At which strain along the line at right angles to a shortest lattice vector under uniaxial stress does the electron affinity of ZrSnS4 (single layer) reach 6.08 eV, within 0.01 eV? We answer this with calculations using HSE06@PBE in GPAW 26.7.0. Before these calculations, the crystal structures had been relaxed with a different method, PBEsol. Runs are available at 0, +0.75, +1.5 and +3 % and at no other settings.

Starting at 0 %, the calculation returns 5.99 eV. The value from the first run, made at the end of the range, is too low. The remaining settings all lie on one side, so +0.75 % comes next. It yields 6.01 eV.

The straight line through our last two points crosses the target near +3.38 %. Running at +3 %, the closest setting, gives 6.08 eV. This is within the tolerance of the target, so the search ends here after three runs.